The question here is at which shear strain between [11-20] and [1-100] the minimum direct gap of NaBiO3 (R-3) reaches 2.65 eV, within 0.01 eV. We answer it with HSE06@PBE calculations in GPAW. The geometries were taken from an earlier relaxation with PBEsol. Only the settings 0, +1.8, +3.6 and +5.4 % were available for the runs.

Starting at +5.4 %, we obtain 2.62 eV. The starting setting was at one end of the range, and the value it produced is too low. This leaves only settings on one side to try. We therefore continue with +3.6 %, which yields 2.65 eV. This lies within the tolerance, which completes the search.